The density of InP (zinc blende) is to reach 4.96 g/cm³, within 0.04 g/cm³, by a suitable choice of share of P replaced by As. Calculations with SevenNet-l3i5 in SevenNet 0.13.0 find it. Only the settings 0, 25, 50, 75 and 100 % can be used for runs.

A first run at 25 % yields 4.78 g/cm³. The value is below the target, but one point gives no direction. A second run at 50 % gives 4.97 g/cm³. This matches 4.96 g/cm³ within the tolerance, which ends the search.